At what share of Si replaced by Ge does the mean nearest-neighbour distance of Si3Sn (Fmm2) come to 2.44 Å, within 0.01 Å? Calculations with PET-OMAD-S in UPET provide the answer. I could run the calculations only at the following settings: 0, 33.3, 66.7 and 100 %.

At 66.7 %, the first calculation yielded 2.47 Å. Too high a value and no indication of direction led to a second run, at 33.3 %, which yielded 2.44 Å. With this value inside the tolerance, I ended the search, having made two runs.